What biaxial strain in the (0001) plane brings the lattice thermal conductivity at 300 K of AlN (wurtzite) to 313.04 W/(m K)? We accept anything within 5.00 W/(m K) and find it with PET-OMAD-S calculations in UPET. The list of possible settings is short: -1.2, 0, +1.2 and +2.4 %. Nothing outside that list can be run.

We begin at +2.4 %, which gives 214.37 W/(m K). Starting at the edge of the available settings gave a value below what we want. Nothing lies past that edge, so the search can only continue inward, with +1.2 %. That run gives 243.05 W/(m K). A straight line through the last two runs reaches the target at about -1.7 %. The nearest setting we can use is -1.2 %, and it gives 314.41 W/(m K). Close enough, so no further runs are needed.